The bulk modulus across crystals of space group P3m1 and a match to the target

Here is how I searched 12 crystals of space group P3m1 for a bulk modulus of 170.2 GPa, to within 6.0 GPa. Each candidate was calculated separately with MACE-MPA-0+D3(BJ) in MACE 0.3.16. Here is the mean nearest-neighbour distance for each candidate, taken from earlier calculations:

```
candidate   mean nearest-neighbour distance (Å)
Hf4TeSe6S                                 2.632
Mg2Zn3HgS6                                2.372
Li4I3Cl                                   2.578
MgZnCd2Se4                                2.559
Mg3Zn2CdO6                                1.990
Ga6As5N                                   2.327
GaInP2                                    2.413
ScGaO3                                    1.933
SiSeS                                     2.357
AlGa2N3                                   1.916
TiSnSeS3                                  2.518
Si4SnC5                                   1.905
```

From what we already know about crystals of space group P3m1, a lower bulk modulus usually comes with a larger mean nearest-neighbour distance. That guided the next pick.

The first candidate was Si4SnC5. Its bulk modulus is 196.8 GPa. That was too high. I tried Mg3Zn2CdO6 next, with a mean nearest-neighbour distance of 1.990 Å, which is larger, and found 119.1 GPa. Joining the last two results with a straight line, I expected the target at a mean nearest-neighbour distance of roughly 1.934 Å. So I took ScGaO3 (1.933 Å) and got 87.0 GPa. ScGaO3 moved the result away from the target despite its mean nearest-neighbour distance, which shows that mean nearest-neighbour distance isn't the whole story. The search went on from there. As the last result was too low, the search moved to a smaller mean nearest-neighbour distance and took AlGa2N3 (1.916 Å), giving 171.6 GPa. So this is the crystal I was looking for, and I stopped after four runs.